Which of 10 crystals of four elements has a minimum direct gap of 1.54 eV, within 0.10 eV? I calculated the minimum direct gap for one candidate at a time, using revTPSS in VASP. Structure relaxation was done earlier, with LDA. The mean atomic mass of each candidate is already known and is listed below.

```
candidate          mean atomic mass (u)
ZnCdHgS3 (Imm2)                   79.09
Lu2AlGaO6 (P-6m2)                 54.26
ZnCdHgSe3 (Imm2)                 102.55
Li2NbBiO6 (R-3)                   41.18
ZnCdHgTe3 (Imm2)                 126.86
ZrTiPb2O6 (I4mm)                  64.95
Al2Ga2InP5 (Imm2)                 46.31
Mg2SiGeN4 (P2_1)                  25.67
BaCaZr2O6 (Pm)                    45.59
Ba2ZrTiO6 (P4mm)                  50.97
```

Earlier results for crystals of four elements show that those with a higher mean atomic mass mostly have a smaller minimum direct gap. I used this to choose the candidates.

ZnCdHgTe3 comes first. The calculation gives 0.59 eV. Since the value is too low, the next choice is ZnCdHgSe3, whose mean atomic mass is lower at 102.55 u. The result is 0.38 eV. Contrary to expectation from mean atomic mass, the result for ZnCdHgSe3 lies further from the target. The search continues with another candidate. Since the value is too low, the next choice is ZnCdHgS3, whose mean atomic mass is lower at 79.09 u. The result is 0.87 eV. A linear estimate through the last two results puts the mean atomic mass at about 47.01 u. The nearest remaining crystal, Al2Ga2InP5 at 46.31 u, gives 1.49 eV. The result for Al2Ga2InP5, 1.49 eV, meets the target of 1.54 eV. That took four runs.